Sought: the biaxial strain in the (100) plane that brings the band gap of WMoSeS3 (Cm) to 0.432 eV, within 0.050 eV. Each run uses PBE+D3(BJ) in VASP. Runs are restricted to -3, -1.5, 0, +1.5 and +3 %, and the search is confined to these settings.

At 0 %, the first calculation gives 0.754 eV. That is too high, and one run does not show which way to go, so a second run follows at −3 %. It gives 0.865 eV. The step took the result further from the target, so the search turns to +1.5 %. It gives 0.525 eV. By a straight line through the last two runs, the target lies at about +2.7 %. Taking the nearest setting, +3 %, the result is 0.270 eV. Between the adjacent settings +1.5 % and +3 % the result crosses 0.432 eV, but neither lands within the tolerance, so no available setting fits. The nearest result is 0.525 eV, from +1.5 %. A straight line through both results meets the target at roughly +2.0 %.

Each run mentioned above appears in the table below, listed in the order it was made.

```
strain (%)	band gap (eV)
0	0.754
-3	0.865
1.5	0.525
3	0.270
```